Here's a search for the pressure at which MgCd2S3 (P6_3mc) has a volume per atom of 23.25 Å³ (tolerance 0.09 Å³). All runs are SevenNet-l3i5, done in SevenNet. Keep in mind that runs are only possible at 0, 1.5, 3, 4.5 and 6 GPa, so the answer has to be one of those settings.

The first run, at 0 GPa, gives 25.18 Å³.
As the value is too high and pressure lowers the volume per atom, the search shifts to 1.5 GPa. That run gave 24.51 Å³.
Drawing a straight line through the last two results puts the target at roughly 4.3 GPa. The closest available setting, 4.5 GPa, gives 23.42 Å³.
Still not there, though the change went the right way. The next run, at 6 GPa, gives 22.96 Å³.
The target of 23.25 Å³ falls between the results for 4.5 GPa and 6 GPa, two neighbouring settings, yet neither one is close enough. 4.5 GPa comes nearest at 23.42 Å³. Interpolating linearly between them puts the target at roughly 5.1 GPa.